Calculations with r2SCAN in the unnamed plane-wave code, done one candidate at a time, are used to find which of 11 nitrogen-doped crystals that contain oxygen has a gap between filled and empty levels of 0.7 eV within 0.1 eV. Known values of the change in volume per atom from earlier calculations are collected for all candidates here.

```
candidate	crystal structure	defect	change in volume (%)
Y2Ti2O7	Fd-3m	N-doped, cell of 44 atoms	0.578
HfTi3O8	Cm	N-doped, cell of 36 atoms	0.675
Ni2SiO4	spinel	N-doped, cell of 28 atoms	-0.205
CdSnO3	R-3	N-doped, cell of 40 atoms	0.491
VS2O8	R3	N-doped, cell of 33 atoms	-0.476
MgZnGe2O6	R3	N-doped, cell of 40 atoms	0.581
CaNi4O8	R-3m	N-doped, cell of 26 atoms	-1.006
Sc2AlGaO6	Cm	N-doped, cell of 40 atoms	0.580
Ba3SrTa2O9	P6_3/m	N-doped, cell of 30 atoms	0.429
MnHO2	P2_1/c	N-doped, cell of 32 atoms	-1.949
La2MgHfO6	P2_1/c	N-doped, cell of 40 atoms	0.476
```

In earlier results for nitrogen-doped crystals that contain oxygen, crystals whose change in volume per atom is larger mostly had a larger gap between filled and empty levels. The search follows this rule within the family.

The search opens with N-doped La2MgHfO6, whose gap between filled and empty levels comes out as 1.3 eV. Since the result exceeds the target, N-doped VS2O8 follows, its change in volume per atom being smaller at -0.476 %. The result is 0.7 eV. That value meets the target of 0.7 eV, so this crystal is the one looked for.